This section determines the strain along [001] under uniaxial stress at which V2ZnO6 (C2/m) attains a band gap of 2.232 eV, with a tolerance of 0.010 eV. All runs use PBEsol in GPAW 26.7.0. Only the settings -2, -1, 0, +1 and +2 % can be computed.

Starting at 0 %, we obtain 2.176 eV. The result lies below the target. A single run cannot reveal the trend, so the next run is at +2 %. The value there is 2.296 eV. A straight line through the last two runs reaches the target at about +0.9 %. The nearest available setting is +1 %, and it gives 2.231 eV. The result falls within the tolerance around the target. The search is complete after three runs.